For WMoO6 (Fm-3m), the biaxial strain in the (001) plane is sought at which the volume per atom equals 14.84 Å³ to within 0.04 Å³. Each run uses PW91 in SIESTA. The available settings are limited to 0, +1, +2 and +3 %.

A first calculation at 0 % gives 14.06 Å³.

The value so far is too low. Since stretching a crystal usually gives it more volume, the next setting is +2 %, which gives 14.59 Å³.

A straight line through the last two runs reaches the target at about +2.9 %. The nearest available setting is +3 %, which gives 14.87 Å³.

The target value 14.84 Å³ is reached within the tolerance, which ends the search.

Each run described above appears in the table below, in the order in which it was made.

```
strain (%),volume per atom (Å³)
0,14.06
2,14.59
3,14.87
```